Our question is which of 12 crystals that contain phosphorus has a minimum direct gap equal to 1.89 eV, within a tolerance of 0.06 eV. We answer it by calculating one candidate at a time, with r2SCAN in the unnamed plane-wave code. These calculations start from crystal structures that had been relaxed with PBEsol. For every candidate the mean atomic mass is already known, as listed in the following table.

| candidate | mean atomic mass (u) |
|---|---|
| Al2GaIn2P5 (R3m) | 51 |
| Al2GaInP4 (R3m) | 45 |
| Ga6PN5 (P31m) | 43 |
| In6AsP5 (P3m1) | 77 |
| Ga3InSb2AsP (Cm) | 84 |
| Ag2P2Te3S3 (Cm) | 76 |
| AlGaIn2As2P2 (Fmm2) | 67 |
| In2AsP (R3m) | 84 |
| Al2InAsP2 (P3m1) | 51 |
| Al4Ga4As5P3 (Pm) | 53 |
| AlGa4InAs2P4 (Cm) | 58 |
| LiPSO (P3m1) | 21 |

Earlier results for crystals that contain phosphorus show that those with a higher mean atomic mass mostly have a smaller minimum direct gap. We use this trend to guide our choice.

To begin with, we calculate Al4Ga4As5P3 and find a minimum direct gap of 1.48 eV.

Because this is too low, the next run is for Ga6PN5, a crystal with a lower mean atomic mass (43 u). It yields 1.77 eV.

The result falls short of the target. Following the rule of thumb, we move to a lower mean atomic mass and calculate LiPSO, whose mean atomic mass is 21 u. The result is 1.85 eV.

Its value matches the target of 1.89 eV within the tolerance, so this crystal is the one we sought.